My goal was to find, among 13 crystals that contain selenium, one whose volume per atom comes to 20.577 Å³ within 0.400 Å³. I ran rev-vdW-DF2 calculations in CP2K 2026.2 for one candidate at a time. Here are the candidates with their mean atomic mass, which I had beforehand:

| candidate | mean atomic mass (u) |
|---|---|
| Ga3CuAs2Se2 (P-4m2) | 72.6 |
| ZrPtSe4 (C2/m) | 100.4 |
| Zn2SeS (R-3m) | 60.4 |
| Li2NbSe2 (Fmm2) | 52.9 |
| NbSeS (R3m) | 68.0 |
| Cs2Pd2PtSe4 (Fmmm) | 110.0 |
| ReMo3Se2S6 (P3m1) | 68.7 |
| Mg4Se3S (P-43m) | 45.8 |
| SnPb4Te4Se (R3m) | 153.7 |
| HfSeS (Cm) | 96.5 |
| GeSeS (P3m1) | 61.2 |
| Nb2MoSnSe8 (Pmm2) | 86.0 |
| W4Te5Se3 (Pm) | 134.2 |

I chose with one rule in mind: for crystals that contain selenium, earlier results show the mean atomic mass and the volume per atom mostly rise together, so a higher mean atomic mass points to a larger volume per atom.

First up was Nb2MoSnSe8, at 23.332 Å³.

That was too high. I tried NbSeS next, with a mean atomic mass of 68.0 u, which is lower, and found 20.638 Å³.

So this is the crystal I was looking for, and I stopped after two runs.